### Searching crystals of space group P3m1 that contain carbon for a chosen bulk modulus

Here we look for a crystal with a bulk modulus of 232 GPa, within 6 GPa, among 14 crystals of space group P3m1 that contain carbon. One candidate at a time is calculated with PET-OMat-S using UPET 0.3.1. The table below collects the formation energy for all candidates, known from earlier calculations.

```
candidate     formation energy (eV/atom)
HfWC                             -0.4460
TaNbCrMoC2                       -0.2999
TaNbC                            -0.5715
Ti2MoCN2                         -1.0834
V8Al2C3N3                        -0.7591
Si12Sn3C                          0.1917
NbCr2Al2MoC2                     -0.2535
TiWC                             -0.5028
TiMoC                            -0.5132
Ti2WSiC4                          0.0366
Si3C                              0.2692
Si7SnC8                          -0.0529
TiTa4NbC6                        -0.6764
NbSi5C6                          -0.1095
```

Since earlier results for crystals of space group P3m1 that contain carbon show that a higher formation energy mostly comes with a lower bulk modulus, the formation energy gives us a hint about where to look.

First on the list is Si7SnC8, which gives a bulk modulus of 190 GPa.

Because the result is too low, we choose TaNbCrMoC2, whose formation energy of -0.2999 eV/atom is lower. Its result is 228 GPa.

Here we have found the crystal we wanted, after two runs.